## Al3Pt2 (P-3m1): setting the density by means of the pressure

A search was made for the pressure at which the density of Al3Pt2 (P-3m1) equals 9.846 g/cm³ to within 0.040 g/cm³, using PBE as implemented in VASP. Only the settings 0, 4, 8, 12 and 16 GPa can be examined, as the runs are restricted to these values.

A first run at 0 GPa produces 9.604 g/cm³.

Because pressure raises the density, a result that is too low points to the side of the range where 4 GPa lies, and the run at that setting gave 9.844 g/cm³.

This lies within the tolerance, and the search ended there.